## AgCl (rock salt): pressure required for a given density

At which pressure does the density of AgCl (rock salt) come to 5.537 g/cm³, within 0.008 g/cm³? This is determined by calculations with GFN1-xTB in tblite. Runs can only be made at the following settings: 0, 0.5, 1, 1.5 and 2 GPa.

Run 1 at 1 GPa: 5.563 g/cm³. Status: the value is too high. It is known that pressure raises the density. Setting 0.5 GPa lies on the side this indicates, and its result is 5.522 g/cm³. The target of 5.537 g/cm³ lies between the results for 0.5 GPa and 1 GPa, which are neighbouring settings, but neither result falls within tolerance. The closest is 0.5 GPa, at 5.522 g/cm³. Linear interpolation between the two reaches the target at about 0.68 GPa. The search ends without a matching setting.